### Screening crystals that contain fluorine by density

Among 10 crystals that contain fluorine, I looked for one with a density of 4.148 g/cm³, within 0.070 g/cm³, calculating the density with vdW-DF2 in SIESTA for one candidate at a time.

For all candidates the mean atomic mass was already available, as follows:

```
candidate,mean atomic mass (u)
RbKCd2F6 (Fm-3m),46.34
RbKMg2F6 (Fm-3m),28.72
CdSnF6 (R-3),43.14
BaClF (P4/nmm),63.93
RbKZn2F6 (Fm-3m),36.93
CaClF (P4/nmm),31.51
LiInTl2F6 (Fm-3m),64.45
NaIO2F2 (Cmcm),36.65
YF3 (ReO3 type),36.48
InF3 (ReO3 type),42.95
```

Among crystals that contain fluorine, a higher mean atomic mass has mostly gone together with a higher density in earlier results, and this guided the search. The first calculation, for CdSnF6, gave 4.712 g/cm³. The result being too high, the next candidate was NaIO2F2, which has a lower mean atomic mass (36.65 u). It gave 3.757 g/cm³. On a straight line through the two latest results, the target corresponds to a mean atomic mass of about 39.31 u. Among the remaining crystals, RbKZn2F6 is closest at 36.93 u. It gave 4.117 g/cm³. This is the crystal I was looking for, so the search ends here.